Screening crystals of space group I4_1/amd by density

Calculations with r2SCAN+rVV10 in the unnamed code are used, one candidate at a time, to find which of 9 crystals of space group I4_1/amd reaches a density of 8.722 g/cm³, allowing 0.200 g/cm³.

The candidates are listed below together with their known mean atomic mass.

| candidate | mean atomic mass (u) |
|---|---|
| TlSbO2 | 89.5 |
| WSe2 | 113.9 |
| TiO2 | 26.6 |
| WS2 | 82.7 |
| HgH2 | 67.5 |
| SnTe2 | 124.6 |
| SnH2 | 40.2 |
| As2Se | 76.3 |
| Si | 28.1 |

Earlier results for crystals of space group I4_1/amd show that those with a higher mean atomic mass mostly have a higher density, and this guides the choice of candidates.

The first candidate is Si, with a calculated density of 3.072 g/cm³. To bring the result up, a crystal with a higher mean atomic mass is needed, and WSe2, with a mean atomic mass of 113.9 u, gives 9.592 g/cm³. Since the result lies above the target, the next candidate should have a lower mean atomic mass. The crystal TlSbO2, with 89.5 u, gives 8.722 g/cm³. This meets the target of 8.722 g/cm³ within the tolerance, so this crystal is the match, after three runs.